**Mean nearest-neighbour distance of In2S3 (P-3m1) as a function of biaxial strain in the (0001) plane**

The biaxial strain in the (0001) plane is sought at which the mean nearest-neighbour distance of In2S3 (P-3m1) comes to 2.568 Å, within 0.002 Å. The mean nearest-neighbour distance is calculated with PET-OMat-S+D3(BJ) in UPET 0.3.1. Given: calculations can be carried out at -2, -1, 0, +1 and +2 % and at no intermediate or further setting.

First run, at −2 %: 2.562 Å.
Result so far: too low. Known relation: stretching a crystal usually moves its atoms apart. Next setting accordingly: 0 %. Value: 2.581 Å.
By a straight line through the last two points, the target lies at about −1.4 %. Next run at −1 %, the nearest possible setting, gives 2.572 Å.
The available settings do not reach 2.568 Å within the tolerance. The bracketing neighbours are −2 % and −1 %, and the closer of the two is −1 %, with 2.572 Å. Joining the two results by a straight line, the target corresponds to about −1.4 %.